The runs below search 11 crystals of space group R-3m for one whose Fermi velocity is 3.70 ×10⁵ m/s, allowing 0.20 ×10⁵ m/s either way. Each run covers one candidate and uses LDA in the unnamed plane-wave code.

The following table shows the mean atomic mass of all candidates, known in advance.

```
candidate  mean atomic mass (u)
TiCu                      55.71
MnNiS2                    44.44
CdSnTe2                  121.58
NiCu3                     62.33
HfWC2                     96.59
TiAl                      37.42
Au2BrCl                  127.32
CoPt                     127.01
LaCo2Ge                   82.35
GaBi                     139.35
AuPt                     196.03
```

Among crystals of space group R-3m, earlier results suggest that a higher mean atomic mass mostly goes with a higher Fermi velocity. The search uses this to choose the next candidate.

The first candidate is Au2BrCl, and its Fermi velocity comes out as 4.30 ×10⁵ m/s. That is above the target. The next candidate therefore has a lower mean atomic mass: CdSnTe2, at 121.58 u, which gives 6.90 ×10⁵ m/s. Against the rule of thumb, the result moved away from the target with CdSnTe2. The mean atomic mass does not account for everything, so the search goes on. To bring the result down, the search picks a crystal with a lower mean atomic mass: TiCu (55.71 u). It gives 3.56 ×10⁵ m/s. The search stops here, since this crystal is the one that was looked for.